This section determines the strain along [100] under uniaxial stress required for Zn2Cd3HgS6 (Cm) to reach a band gap of 1.382 eV within 0.005 eV. All runs were performed in VASP at the r2SCAN level. The runs are restricted to the settings -1.2, 0, +1.2 and +2.4 %.

The first run, at +2.4 %, gave 1.289 eV. The first run was made at the extreme end of the available settings, and its result was too low. Only settings on one side therefore remain, and 0 % was taken next. It gave 1.353 eV. Joining the last two results by a straight line puts the target at roughly -1.1 %. At -1.2 %, the nearest available setting, the result was 1.381 eV. The required value of 1.382 eV is reproduced within the tolerance. No further settings were tried.